### Finding the strain along [110] under uniaxial stress for a set uniaxial stress in ZnSe (zinc blende)

Runs with MACE-MPA-0 in MACE 0.3.16 determine the strain along [110] under uniaxial stress at which ZnSe (zinc blende) has a uniaxial stress of 1.707 GPa, within 0.200 GPa. Only the settings -2.4, -1.2, +1.2 and +2.4 % are available for this search.

Starting at -2.4 %, the calculation gives -1.835 GPa.

The current value is too low. It is known that more stretching needs more tensile stress. This points the search to +1.2 %, and the run there gives 0.835 GPa.

By a linear estimate from the last two runs, the target lies at about +2.4 %. At the nearest setting, +2.4 %, the result is 1.612 GPa.

The value falls within the tolerance of the target, which ends the search.